The task is to find the biaxial strain in the (0001) plane at which HfWN2 (P-6) has a density of 13.596 g/cm³, to within 0.010 g/cm³. The calculations use SevenNet-l3i5 in SevenNet 0.13.0. The calculations can be set up for the following settings and no others: 0, +0.8, +1.6 and +2.4 %.

The first run, at 0 %, gives 13.710 g/cm³. The value so far is too high. Since stretching a crystal usually lowers its density, the next run uses +1.6 %. It gives 13.512 g/cm³. The linear estimate from the last two runs is about +0.92 %. We use the closest setting, +0.8 %, and get 13.603 g/cm³. The result lies within the tolerance, and the target of 13.596 g/cm³ is met after three runs.